### Al8Co (I4/mmm): the share of Al replaced by Pd that gives a chosen bulk modulus

The bulk modulus of Al8Co (I4/mmm) should reach 153.3 GPa within 0.2 GPa. The share of Al replaced by Pd is varied to find the point. Method: MACE-MPA-0, program: MACE 0.3.16. The choice is limited to 37.5, 50, 75 and 100 %. Runs at other settings are not possible.

At 37.5 %, the first calculation gives 132.1 GPa. An extreme setting was used for the first run. The value it gave was too low. The search can only move one way from there. 75 % came next. It gave 153.0 GPa. Right direction, too short a step. Next: 100 %. Result: 153.4 GPa. The target was 153.3 GPa. This result is within the tolerance. No further runs are needed.